Finding the share of Mg replaced by Zn that gives MgSe (rock salt) a set volume per atom

We calculate the volume per atom of MgSe (rock salt) with PET-OMat-S in UPET at several values of the share of Mg replaced by Zn until it equals 19.4 Å³ within 0.1 Å³. The calculations can be run at 0, 25, 50, 75 and 100 % and at no other setting.

Start at 25 %, which gives 20.6 Å³. Too high, but which way to go is not yet known. At 75 %: 19.8 Å³. Still short of the target, so the next run goes further, to 100 %, and gives 19.5 Å³. This lies within the tolerance. Done after three runs.